**The pressure at which ZnCdO2 (P3m1) has the wanted volume per atom**

Goal: find the pressure at which ZnCdO2 (P3m1) has a volume per atom of 13.86 Å³ (±0.09 Å³). All runs used PET-OMAD-S in UPET. Runs are only available at 0, 5, 10 and 20 GPa.

The first run, at 10 GPa, gives 12.84 Å³.

Since pressure lowers the volume per atom and the value so far is too low, 0 GPa is the next setting to try. It gives 13.86 Å³. Close enough to 13.86 Å³, so that ends the search after two runs.